For Cu (hcp), the task is to locate the strain along [11-20] under uniaxial stress that gives a volume per atom of 12.14 Å³, with a tolerance of 0.01 Å³. The runs are done with PBE in GPAW 26.7.0. The calculations can only be run at the following settings: 0, +1, +2 and +3 %.

A first calculation at 0 % yields 12.10 Å³. As stretching a crystal usually gives it more volume, and the present value is too low, the search moves towards +2 %. With this setting we obtain 12.17 Å³.

Drawing a straight line through the last two results, we expect the target near +1.1 %. We run the closest available setting, +1 %, and obtain 12.14 Å³. The result therefore meets the target of 12.14 Å³ within the tolerance, and we end the search.